Calculations with PBE in VASP were used to find at which biaxial strain in the (001) plane the mean nearest-neighbour distance of Ti2PdIrSi4 (Pm) came to 2.4884 Å, within 0.0010 Å. No runs were possible at settings other than -3, -1.5, 0, +1.5 and +3 %.

The starting point was -1.5 %, where the value came out as 2.4583 Å. At this point the result was too low. It is known that stretching a crystal usually moves its atoms apart, so the search moved to +1.5 %. This gave 2.4851 Å.

This moved toward the target without reaching it, so the search continued in the same direction to +3 %, which gave 2.4880 Å. That value was close enough to 2.4884 Å, and the search stopped there, having taken three runs.